At what thickness of a film with (100) faces does the mean nearest-neighbour distance of ZrTi4N5 (C2/m) reach 2.059 Å, within 0.006 Å? Calculations with PET-MAD-S 1.6 in UPET 0.3.1 answer this. For this search, the available settings are 4.4, 8.8, 13.1 and 17.5 Å. Values in between cannot be calculated.

We start at 4.4 Å. The result is 1.947 Å. At the end of the range, the first run gave a value that is too low. That leaves settings on one side only. Next is 13.1 Å, which gives 2.046 Å. Closer, but not there. A run further on, at 17.5 Å, gives 2.060 Å. This is within the tolerance. The search ends.